### Finding the biaxial strain in the (0001) plane at which WTeSe (P-6m2) reaches a target band gap

The goal is to find the biaxial strain in the (0001) plane that brings the band gap of WTeSe (P-6m2) to 0.73 eV, with a tolerance of 0.01 eV. Each run is an r2SCAN calculation in GPAW. All calculations start from structures relaxed beforehand with rev-vdW-DF2. Keep in mind that runs exist for -1, -0.5, 0, +0.5 and +1 % only.

Our first run is at 0 %. The result is 0.66 eV. The value lies below the target, and one run alone does not show the direction. So we also calculate at -1 % and get 0.80 eV. Drawing a straight line through the last two results, we expect the target at about -0.50 %. We run at the closest available setting, -0.5 %, and get 0.73 eV. That meets the target of 0.73 eV within the tolerance, and the search ends.